We search for the share of Sn replaced by Si at which the mean nearest-neighbour distance of Sn (I4_1/amd) reaches 2.6747 Å within 0.0500 Å, computing each run with PET-OMAD-S in UPET. The setup permits runs at 0, 25, 62.5, 75 and 100 %. No intermediate or further settings enter the calculation.

We start at 62.5 % and obtain 2.5926 Å. The result falls short of the target. We test 75 % to learn which way the value moves and get 2.5490 Å. Drawing a straight line through the last two results, we expect the target at about 39 %. The run at 25 %, the nearest setting, yields 2.8262 Å. Between the adjacent settings 25 % and 62.5 % the result passes the target of 2.6747 Å, but neither value is close enough. The best available is 62.5 %, which gives 2.5926 Å. A linear estimate puts the target at about 49 %.